The task is to find, among 10 crystals of three elements, one whose minimum direct gap equals 3.12 eV to within 0.09 eV. Candidates are calculated one after another with PBE0, using PySCF 2.15.1. Relaxation of the crystal structures preceded these calculations and was carried out with PBEsol.

The candidates are listed below together with their mean atomic mass, which is known beforehand.

```
candidate         structure  mean atomic mass (u)
Ag2ICl                 P3m1                 94.52
SnTeO4                 Cmmm                 51.72
BaSnO3     cubic perovskite                 60.81
HfNiGe         half-Heusler                103.27
Ga2AsP                P-4m2                 61.34
Cd3TeS2                P3m1                 88.16
K2PtBr4              P4/mmm                 84.70
In3AsP2                P3m1                 80.22
In2SbP                P-4m2                 95.59
ScInN2                P-4m2                 46.95
```

In crystals of three elements, as earlier calculations show, a higher mean atomic mass mostly coincides with a smaller minimum direct gap. The search takes this tendency as its guide.

1. For Ga2AsP, the first crystal examined, the result is 2.56 eV.
2. Since the value is too low, the next candidate should have a lower mean atomic mass. SnTeO4, with 51.72 u, gives 3.42 eV.
3. Linear estimation gives a mean atomic mass of about 55.08 u for the target. Among the candidates left, BaSnO3 lies nearest at 60.81 u, and its result is 3.18 eV.

This crystal fulfils the requirement, and no further candidates need to be examined.